**Finding the strain along [001] under uniaxial stress at which Si4GeSnN8 (Pm) reaches a target volume per atom**

Using tblite at the GFN1-xTB level, I search for the strain along [001] under uniaxial stress that brings the volume per atom of Si4GeSnN8 (Pm) to 11.63 Å³, with a tolerance of 0.02 Å³. I could only run calculations at -3, -1.5, 0, +1.5 and +3 %, so the answer is restricted to these settings.

A first calculation at 0 % results in 11.72 Å³. At this point my result was too high. It is known that stretching a crystal usually gives it more volume, so the next setting I chose was −3 %, and it yielded 11.53 Å³. Drawing a straight line through the two most recent results, I place the target at about −1.4 %. The calculation at −1.5 %, the closest setting available, yields 11.63 Å³. This matches the target of 11.63 Å³ within the tolerance, so I stopped the search after three runs.